# Which of the crystals with the zinc-blende structure has the desired minimum direct gap

This section searches 8 crystals with the zinc-blende structure for one with a minimum direct gap of 5.6 eV, to within 0.1 eV. Candidates are calculated one at a time with PBE+D3(BJ) in GPAW. The geometries were taken from an earlier relaxation with PBE.

For all candidates the mean atomic mass is available in advance, as shown below.

| candidate | mean atomic mass (u) |
|---|---|
| AlSb | 74.4 |
| ZnTe | 96.5 |
| SiC | 20.0 |
| CdS | 72.2 |
| InP | 72.9 |
| GaN | 41.9 |
| BAs | 42.9 |
| BeS | 20.5 |

The choice was guided by a trend seen in earlier results for crystals with the zinc-blende structure, namely that a higher mean atomic mass mostly comes with a smaller minimum direct gap. The first candidate is ZnTe, and its minimum direct gap comes out as 1.1 eV. As this is below the target, the next candidate is BeS, whose mean atomic mass of 20.5 u is lower. Its calculation yields 5.7 eV. With this result the search is complete: this crystal is the one that was looked for, and it took two runs to find it.